Calculations with r2SCAN+SOC in VASP are made one candidate at a time, to find which of 10 crystals that contain silicon has a band gap of 4.18 eV, within 0.20 eV. The atoms sit where a prior relaxation with PBEsol placed them. The table below lists the mean atomic mass of each candidate, known beforehand.

```
candidate	structure	mean atomic mass (u)
CeSi	Pnma	84
CdSiO3	R-3c	38
Si2Sn	I-4m2	58
SnSiO3	R3m	39
CuSiO3	R3c	28
Si5GeN8	F-43m	23
Si2Sn	P6/mmm	58
Si4GeSnC2	Pm	41
SiO2	I-42d	20
Si3Sn7	Imm2	92
```

Earlier results for crystals that contain silicon show that those with a higher mean atomic mass mostly have a smaller band gap, which helps guide the choice. A calculation for CeSi opens the search and yields 0.00 eV. To bring the value up, a crystal with a lower mean atomic mass is chosen: SnSiO3, at 39 u. It gives 1.53 eV. Since the value is below the target, SiO2 follows, its mean atomic mass of 20 u being lower. It returns 6.43 eV. Going by a straight line through the last two results, the target should sit at a mean atomic mass of about 29 u. Next comes CuSiO3 (28 u), giving 0.00 eV. A straight line through the last two results puts the target at a mean atomic mass of about 23 u. Of the candidates left, Si5GeN8 comes nearest (23 u), and it gives 4.07 eV. That matches the target of 4.18 eV, so this crystal is the one sought.